Searching crystals that contain indium for a given formation energy

Here the aim is to find, among 12 crystals that contain indium, one with a formation energy of -0.31 eV/atom, within 0.03 eV/atom. The calculations use PBE in VASP 6.6.1 and cover one candidate at a time.

Below, the mean nearest-neighbour distance of each candidate is given. All values stem from earlier calculations.

```
candidate        structure  mean nearest-neighbour distance (Å)
Sc3InC               Pm-3m                               2.4671
Sc2AlInN4             P3m1                               2.0387
AlGa2InAs4              Cm                               2.5030
Al2Ga2InSb4As           Cm                               2.6374
AlIn3P4                R3m                               2.4980
ScAl2Ga4InN8         I-4m2                               1.9608
InBi           zinc blende                               2.9682
AlIn7As8             P-42m                               2.6209
InCuPtSn             F-43m                               2.9184
In2AgAuSn2           P-6m2                               3.0315
GaIn5Sb5P               Cm                               2.7196
TiAlInCu              P4mm                               2.6965
```

For crystals that contain indium, a larger mean nearest-neighbour distance mostly goes with a higher formation energy. The search uses this as a guide. The search starts with Sc2AlInN4. It gives -1.09 eV/atom. This lies below the target. A crystal with a larger mean nearest-neighbour distance is tried next: TiAlInCu, at 2.6965 Å. The result is -0.17 eV/atom. A straight line through the last two results puts the target at a mean nearest-neighbour distance of about 2.5964 Å. Of the candidates left, AlIn7As8 comes nearest, at 2.6209 Å. It gives -0.27 eV/atom. This is too high. So the next candidate should have a smaller mean nearest-neighbour distance. It is AlGa2InAs4, with a mean nearest-neighbour distance of 2.5030 Å. It gives -0.33 eV/atom. That matches the target. No further crystal needs to be checked.